The question here is at which pressure the lattice parameter c of Zn2TeSe (P3m1) reaches 6.5736 Å, within 0.0100 Å. We'll answer it with PBEsol calculations in VASP 6.6.1. The runs are limited to 0, 2, 4, 6 and 8 GPa, with nothing in between.

The first run, at 0 GPa, gives 6.7955 Å.

So far the result is too high. The physics helps here: pressure usually shortens the lattice parameters. Following that, we pick 2 GPa, which comes out at 6.7290 Å.

From a straight line through the last two runs, the target should be around 6.7 GPa. We run at 6 GPa, the nearest available setting, and get 6.6203 Å.

If you draw a straight line through the last two points, it reaches the target near 7.7 GPa. So we go to 8 GPa, the closest available, and get 6.5752 Å.

That lands inside the tolerance around the target of 6.5736 Å, so we stop.